We search 10 crystals that contain indium for a band gap of 1.097 eV within 0.100 eV, running LDA in GPAW 26.7.0 on one candidate after another. The crystal structures come from an earlier relaxation with PBE.

The following table gives the mean atomic mass of every candidate.

```
candidate       structure  mean atomic mass (u)
InMo6As              Pm-3                  95.7
GaIn3O6                R3                  51.0
AlInI6O18              P3                  45.8
Sr2NbInO6           Fm-3m                  47.9
InP           zinc blende                  72.9
Ga2In2Sb2AsP           Pm                  89.8
AlIn3As4             Pmm2                  83.9
HfInN2F             P-6m2                  68.1
In2CdTe2Se2            C2                 107.9
AlIn3O6                Cm                  46.7
```

Among crystals that contain indium, those with a higher mean atomic mass mostly have a smaller band gap, according to earlier results. We use this to choose the next candidate.

Starting with InMo6As, we obtain 0.000 eV. The value undershoots, so we select InP, whose mean atomic mass of 72.9 u is lower. This gives 0.236 eV. To raise the value, we pick a crystal with a lower mean atomic mass, GaIn3O6 at 51.0 u. It gives 1.031 eV. That value meets the target, which identifies this crystal and ends the search.